# Target effective hole mass: a search among crystals that contain nitrogen

This memo tracks a search through 8 crystals that contain nitrogen for an effective hole mass of 0.994 mₑ, within 0.030 mₑ. Each candidate is run separately with PBE+D3(BJ) in SIESTA 5.4.2. Before these calculations, the structures were relaxed with a different method, PBEsol. The band gap for each candidate is already known from earlier calculations:

<table>
<tr><th>candidate</th><th>structure</th><th>band gap (eV)</th></tr>
<tr><td>Si3Ge3N8</td><td>R-3m</td><td>2.626</td></tr>
<tr><td>Al2GaIn2N5</td><td>R3m</td><td>0.879</td></tr>
<tr><td>Si5GeN8</td><td>Pm</td><td>4.045</td></tr>
<tr><td>SiGeSnN4</td><td>P2_1/m</td><td>1.848</td></tr>
<tr><td>Ga3InN4</td><td>P3m1</td><td>0.820</td></tr>
<tr><td>B5P4N</td><td>Cm</td><td>0.837</td></tr>
<tr><td>SiGe5N8</td><td>R-3m</td><td>2.148</td></tr>
<tr><td>MgGa2GeN4</td><td>I-4</td><td>2.035</td></tr>
</table>

Within crystals that contain nitrogen, the effective hole mass is mostly larger when the band gap is larger, based on earlier results. We lean on that here.

1. We start with Ga3InN4. Its effective hole mass is 0.408 mₑ.
2. Too low. Next is Si3Ge3N8, whose band gap is larger at 2.626 eV, and it gives 0.797 mₑ.
3. We fell short, so the next pick has a larger band gap. That is Si5GeN8, with 4.045 eV, giving 1.051 mₑ.

Closing note on this search. The results so far, read together with the guiding rule, put the band gap of the wanted crystal between 2.626 eV and 4.045 eV. Among the candidates not yet tried, none has a band gap in that range. Nearest so far: 1.051 mₑ, for Si5GeN8.